**A search among crystals that contain silicon for a given effective electron mass**

Among 10 crystals that contain silicon, the target is an effective electron mass of 0.554 mₑ to within 0.010 mₑ. Calculations use PBE+D3(BJ) in VASP 6.6.1 and treat one candidate at a time. The geometries come from a prior relaxation with PBE.

The table below lists the band gap of every candidate, taken from earlier calculations.

```
candidate           band gap (eV)
SiCO4 (C222_1)              6.264
ZnSiN2 (P2_1/c)             3.002
SiO2 (Pna2_1)               5.614
Si3N4 (P6_3/m)              4.243
In4Si3GeO14 (R-3m)          1.590
Si2GeSnO8 (C2)              3.295
Si4SnC5 (I-4m2)             1.137
Si5SnC6 (P31m)              2.469
SnSiO4 (C222_1)             2.958
Si4SnC5 (P3m1)              0.620
```

Within crystals that contain silicon, earlier results link a larger band gap to a larger effective electron mass in most cases. Candidates are chosen with this in mind.

The search begins with Si3N4, which gives 0.502 mₑ.

Too low. Next is SiO2, whose band gap is larger at 5.614 eV. Result: 0.550 mₑ.

This crystal meets the target of 0.554 mₑ, and the search stops here.